**Searching crystals of two elements for a chosen maximum zone-centre phonon frequency without LO shift**

To find which of 10 crystals of two elements reached a maximum zone-centre phonon frequency without LO shift of 341 cm⁻¹, within 20 cm⁻¹, candidates were calculated singly with PBE+SOC in VASP 6.6.1. For each candidate, the mean nearest-neighbour distance was known from previous calculations. These values are collected in the following table.

```
candidate    structure  mean nearest-neighbour distance (Å)
AlNi         CsCl type                                 2.51
SnC        zinc blende                                 2.21
AlRh         CsCl type                                 2.60
PbS          rock salt                                 2.99
GaSb       zinc blende                                 2.69
AlCu         CsCl type                                 2.59
AlCo         CsCl type                                 2.47
InSb       zinc blende                                 2.87
HfC        zinc blende                                 2.18
AlSb       zinc blende                                 2.70
```

Earlier results for crystals of two elements showed that those with a larger mean nearest-neighbour distance mostly had a lower maximum zone-centre phonon frequency without LO shift, and this guided the choice.

1. The first candidate was HfC, with a maximum zone-centre phonon frequency without LO shift of 548 cm⁻¹.
2. Too high, and the search moved to a larger mean nearest-neighbour distance, choosing AlNi (2.51 Å), which gave 289 cm⁻¹.
3. A linear estimate from the last two results pointed to a mean nearest-neighbour distance of roughly 2.44 Å. The closest candidate left was AlCo (2.47 Å), which gave 327 cm⁻¹.

That was close enough to 341 cm⁻¹, so this crystal was the one the search had been looking for. It took three runs.